At which biaxial strain in the (001) plane does the mean nearest-neighbour distance of Ir (fcc) come to 2.7400 Å, within 0.0020 Å? Calculations with PBE in SIESTA answer the question. The data set contains runs at -1.5, 0, +1.5 and +3 % only.

A first run at 0 % returns 2.7323 Å. So far the result is too low. Because stretching a crystal usually moves its atoms apart, the next run uses +1.5 % and obtains 2.7356 Å.

From a linear estimate through the last two points, the target lies near +3.5 %. We take +3 %, the nearest setting, and get 2.7396 Å. The target, 2.7400 Å, is reached within the tolerance, and the search stops.